GaCu2Ir (Heusler): finding the pressure that gives the wanted mean nearest-neighbour distance

For GaCu2Ir (Heusler), which pressure gives a mean nearest-neighbour distance of 2.498 Å? A result within 0.003 Å counts. We find out with LDA in SIESTA 5.4.2. Only a fixed set of settings can be run: 0, 5, 10, 15 and 20 GPa.

At 5 GPa, the first run gives 2.513 Å. The last value was too high. Since pressure usually brings the atoms closer together, the right move is toward 10 GPa. The result there is 2.496 Å. This is close enough to the target of 2.498 Å, and we stop after two runs.